We want the band gap of B2PN (Cmm2) at 0.705 eV, within 0.010 eV, and need the pressure that gets us there. Method: GFN1-xTB, program: tblite 0.8.0. The available settings are limited to 0, 1, 2, 3 and 4 GPa, and the answer must be sought among these.

The first run, at 0 GPa, gives 0.819 eV. Since the first run already used an extreme setting and its value was too high, the search can only move one way. 1 GPa is next and gives 0.760 eV. Going by a linear estimate, about 1.9 GPa. The nearest setting is 2 GPa, giving 0.700 eV. This falls within the tolerance of the target, and the search ends after three runs.